At which biaxial strain in the (10-10) plane does the density of ZnS (P6_3mc) equal 4.31 g/cm³, within 0.01 g/cm³? The question is answered by LDA calculations in SIESTA 5.4.2. Results may be obtained at -0.8, 0, +0.8 and +1.6 %, but not at intermediate or other settings.

Starting at 0 %, the calculation gives 4.27 g/cm³.
At this stage the result was too low. It is known that stretching a crystal usually lowers its density. Accordingly, the search moved to −0.8 %, where the calculated value was 4.31 g/cm³.
This result lies within the tolerance, and the search ended.